Using r2SCAN+D3(BJ) in VASP 6.6.1, we calculate the minimum direct gap of 12 sheets that contain hafnium one after the other until one of them comes within 0.04 eV of 0.97 eV. The table below gives the mean nearest-neighbour distance for each candidate, taken from earlier calculations.

<table>
<tr><th>candidate</th><th>form</th><th>mean nearest-neighbour distance (Å)</th></tr>
<tr><td>Hf3Te2Se3S</td><td>2 layers</td><td>2.6649</td></tr>
<tr><td>HfPtSe2S2</td><td>single layer</td><td>2.4701</td></tr>
<tr><td>HfSn2Se5S</td><td>single layer</td><td>2.6515</td></tr>
<tr><td>HfSeS</td><td>turned 180°, Se over S</td><td>2.5789</td></tr>
<tr><td>Zr2HfSnS8</td><td>2 layers</td><td>2.5424</td></tr>
<tr><td>ZrHf2Se6</td><td>2 layers</td><td>2.6662</td></tr>
<tr><td>ZrHf2Se5S</td><td>single layer</td><td>2.6220</td></tr>
<tr><td>Hf2Se3S</td><td>3 layers</td><td>2.5982</td></tr>
<tr><td>HfS2</td><td>4 layers</td><td>2.5351</td></tr>
<tr><td>HfTeSe</td><td>turned 180°, Se over Hf</td><td>2.7360</td></tr>
<tr><td>ZrHf3Se8</td><td>2 layers</td><td>2.6655</td></tr>
<tr><td>Hf2TiS6</td><td>single layer</td><td>2.4762</td></tr>
</table>

In sheets that contain hafnium, as earlier results show, the minimum direct gap mostly decreases as the mean nearest-neighbour distance becomes larger. This served as our guide in the search.

For HfSn2Se5S, the first candidate, the calculated minimum direct gap is 1.31 eV. Since the value is too high, the next choice is HfTeSe, with a larger mean nearest-neighbour distance of 2.7360 Å. Its result is 0.95 eV. That matches the target of 0.97 eV, and the search stops after two runs.